**Cd4SiGeO8 (P2/m): biaxial strain in the (010) plane required for a target volume per atom**

The aim is the biaxial strain in the (010) plane that brings the volume per atom of Cd4SiGeO8 (P2/m) to 11.31 Å³, within 0.02 Å³. Calculations with HSE06 in VASP 6.6.1 answer this. Computations were restricted to 0, +0.8, +1.6 and +2.4 %.

The calculation at 0 % comes first and gives 11.20 Å³. Because stretching a crystal usually gives it more volume, a value that is too low calls for +0.8 %. This gives 11.32 Å³.

This lies within tolerance, so the search stops after two runs. Exactly 11.31 Å³ corresponds, by interpolation between runs, to about +0.733 %.